We seek, among 8 crystals of space group P3m1 that contain oxygen, a crystal with an effective electron mass of 1.025 mₑ. A deviation of 0.030 mₑ is accepted. Each candidate is calculated separately with LAK, using VASP. The structures used here come from an earlier relaxation with PBE.

The table below gives the band gap of each candidate, taken from earlier calculations.

```
candidate  band gap (eV)
LaLu2AlO6           3.70
LaScAl2O6           3.74
LaLu2ScO6           4.15
LaScO3              4.03
LaY2ScO6            4.07
LiYTeO              0.57
La3YO6              4.42
LaLuO3              4.76
```

Earlier results for crystals of space group P3m1 that contain oxygen show a pattern. Those with a larger band gap mostly have a larger effective electron mass. This guides the choice of candidates.

The starting candidate is LaLuO3. The value obtained is 1.188 mₑ. Too high. We move to a smaller band gap and select LaLu2ScO6, with 4.15 eV. There the value is 1.348 mₑ. Contrary to the guide, LaLu2ScO6 took us further from the target. Evidently the band gap does not decide everything. We go on. To come down, we choose LaLu2AlO6, whose band gap is smaller, at 3.70 eV. Its result is 0.523 mₑ. The last two results define a straight line. It reaches the target at a band gap of about 3.97 eV. Among those left, LaScO3 is closest, at 4.03 eV, and gives 1.012 mₑ. This is the crystal we were looking for.